We look for a crystal with a volume per atom of 22.136 Å³, give or take 0.300 Å³, among 10 crystals of space group P-4m2 that contain phosphorus. The volume per atom is computed for one candidate after another, with PBEsol+D3(BJ) in GPAW 26.7.0. The mean atomic mass of each candidate is known beforehand and is shown below.

```
candidate  mean atomic mass (u)
Al2SbP                    51.67
Ga3AsP2                   57.67
Ga2AsP                    61.34
InBP2                     46.89
AlInP2                    50.94
B2AsP                     31.88
In2AsP                    83.88
Al2AsP                    39.96
GaSbP2                    63.36
GaInP2                    61.62
```

For crystals of space group P-4m2 that contain phosphorus, earlier calculations suggest that the mean atomic mass and the volume per atom tend to rise together: a higher mean atomic mass mostly means a larger volume per atom. That guides which candidate to try. The search begins with Al2SbP. Its volume per atom is 23.843 Å³. The value lies above the target, and InBP2, whose mean atomic mass of 46.89 u is lower, is tried next. The result is 17.057 Å³. The linear estimate from the last two results is a mean atomic mass of about 50.47 u. We take AlInP2, at 50.94 u the nearest one left, and get 22.161 Å³. That matches the target of 22.136 Å³, and the search ends after three runs.